## Determination of the strain along [111] under uniaxial stress that yields a target density in Mn2CdHg (Heusler)

For Mn2CdHg (Heusler), the strain along [111] under uniaxial stress is sought at which the density comes to 9.644 g/cm³, with a tolerance of 0.010 g/cm³. The runs are PET-OMat-S calculations performed in UPET. The available runs are restricted to -2.4, -1.2, 0, +1.2 and +2.4 %, and no intermediate settings can be computed.

The search begins at +1.2 %, where the value is 9.581 g/cm³. The current value is too low. It is known that stretching a crystal usually lowers its density. The search therefore moves to 0 %, which yields 9.644 g/cm³. This value meets the target of 9.644 g/cm³ within the tolerance, and no further run is needed.